On the share of Cd replaced by Mn required for a specified lattice parameter c in Cd2SeS (P-4m2)

Calculations with PET-OMat-S in UPET are used to find the share of Cd replaced by Mn at which the lattice parameter c of Cd2SeS (P-4m2) matches 6.051 Å, with a tolerance of 0.005 Å. Runs were possible at 0, 6.25, 12.5 and 25 % only, and the discussion below is confined to these settings.

The first calculation, at 25 %, gives 5.982 Å. An extreme setting was chosen for the first run, and the result falls short of the target. Consequently the search is confined to one side of the range. The next run, at 12.5 %, returns 6.030 Å.

From the last two runs, a linear estimate gives about 7.0 %. Of the available settings, 6.25 % lies closest, and it yields 6.051 Å. As this value is within the tolerance of the target, the search is concluded, having required three runs in total.